The question is at which uniaxial strain along x the band gap of PtS (P4_2/mmc) reaches 0.35 eV, within 0.01 eV. I answered it with PBEsol calculations in the unnamed plane-wave code. At the moment the only settings I can compute are 0, +0.6, +1.2, +1.8, +2.4 and +3 %.

I started at 0 %. That gives 0.52 eV. Since the first run already used a setting at the end of the range, there was nowhere to go but back. Its value had been too high. I moved to +1.8 %. That run gives 0.42 eV. From the last two runs, a linear estimate gives about +3.06 %. The closest available choice is +3 %. The result there is 0.34 eV. That result meets the target within the tolerance. No further runs are needed.